We look for the biaxial strain in the (0001) plane that gives SiC (R3m) a density of 3.173 g/cm³, within 0.009 g/cm³. Each run is a PBEsol calculation in VASP 6.6.1. Runs were possible at a fixed set of settings only. These were -1.6, -0.8, 0, +0.8 and +1.6 %.

A first calculation at 0 % gives 3.216 g/cm³.

The current value is too high. Here the physics helps, since stretching a crystal usually lowers its density. The next setting is therefore +1.6 %. It gives 3.126 g/cm³.

A linear estimate from the last two results points to about +0.76 %. We run the closest setting, +0.8 %, and get 3.170 g/cm³.

That meets the target of 3.173 g/cm³, so the search is over.